## A target Debye temperature among crystals of four elements

Which of 12 crystals of four elements reaches a Debye temperature of 459.20 K, within 10.00 K, is settled by calculation. With MACE-MPA-0 in MACE 0.3.16, the candidates are treated one at a time. Before any calculation, we have the mean atomic mass of each candidate, as listed below.

```
candidate    structure  mean atomic mass (u)
Ba4Zr3SnO12     P4/mmm                 56.68
InB4Sb4P           I-4                 67.61
Sr3Zr2SnO9      P4/mmm                 47.20
Ta4Fe4Bi3Sb      P-43m                141.32
Ge3SnTeSe3      P4/mmm                 87.64
LaTiSO2         P4/mmm                 50.17
Li4CS6O           P31m                 20.68
BiSbTe2S            Cm                123.60
Sc2Ga5InN8       P-42m                 41.59
EuHfSO2         P4/mmm                 78.90
Zn6TeSe4S         P3m1                 72.32
LuYAl2O6          Imm2                 41.38
```

Within crystals of four elements, earlier results show a higher mean atomic mass mostly paired with a lower Debye temperature, and this is what guides the choice here. Starting with Ge3SnTeSe3, we find a Debye temperature of 247.71 K. This is too low, so the next candidate should have a lower mean atomic mass: LuYAl2O6, with a mean atomic mass of 41.38 u. It gives 538.28 K. A straight line through the last two results puts the target at a mean atomic mass of about 53.97 u. Of the remaining candidates, Ba4Zr3SnO12 comes nearest, at 56.68 u, and it gives 491.59 K. A straight line through the last two points meets the target at a mean atomic mass of about 67.29 u. The nearest candidate left, InB4Sb4P with 67.61 u, gives 294.09 K. After four runs, the search stops here with nothing found. Read together with the rule that guided the choice of candidates, the results place the mean atomic mass of the wanted crystal between 56.68 u and 67.61 u. No candidate that remains untried has a mean atomic mass in that interval, and the nearest value obtained was 491.59 K, for Ba4Zr3SnO12.